A density of states near the Fermi level of 0.36 states/eV per atom, within 0.01 states/eV per atom, is the target for a search among 10 crystals of space group C2/m. The calculations use rSCAN in VASP 6.6.1, one candidate after another. Before these calculations, the structures had been relaxed with r2SCAN.

The mean atomic mass of each candidate is already known:

```
candidate  mean atomic mass (u)
Ir5Ru                    177.03
TaNbN2                    75.47
TaNb4P5                   70.74
Al5Ni                     32.27
TaNb4As5                  92.72
TiNb4N5                   48.95
Al2Cu                     39.17
ZrTi2MoC4                 41.37
HfTi2MoC4                 52.28
TaNb4N5                   62.26
```

The search is guided by a trend seen in earlier results for crystals of space group C2/m: where the mean atomic mass is higher, the density of states near the Fermi level is mostly higher as well.

1. For the first candidate, TaNb4P5, the density of states near the Fermi level comes out as 0.61 states/eV per atom.
2. Since the value lies above the target, Al5Ni is chosen next for its lower mean atomic mass of 32.27 u. It yields 0.36 states/eV per atom.

This is the crystal that was looked for, and the search stops here.